We have 11 crystals of space group R3m that contain sulfur. We look for one with a minimum direct gap of 0.7 eV, within 0.1 eV. Each candidate is calculated separately with PBE, using Quantum ESPRESSO. We already know the formation energy of every candidate from earlier calculations. The values are as follows.

| candidate | formation energy (eV/atom) |
|---|---|
| SnPbTeS | −0.397 |
| KLaTeS | −1.695 |
| KScTeS | −1.485 |
| MgZn4SeS4 | −0.878 |
| CuSbSO | −0.489 |
| Zn5Cd2SeS6 | −0.719 |
| SnPb4SeS4 | −0.526 |
| KYTeS | −1.638 |
| Mg2Zn3SeS4 | −1.000 |
| Zr4SeS7 | −1.526 |
| Cd3PbS4 | −0.559 |

Earlier results for crystals of space group R3m that contain sulfur show that those with a higher formation energy mostly have a smaller minimum direct gap. We use this to choose the next candidate.

1. For SnPbTeS, the first candidate, we get 0.3 eV.
2. We are too low. A crystal with a lower formation energy should help. Zn5Cd2SeS6 has −0.719 eV/atom and gives 0.7 eV.

This crystal meets the target of 0.7 eV. We stop after two runs.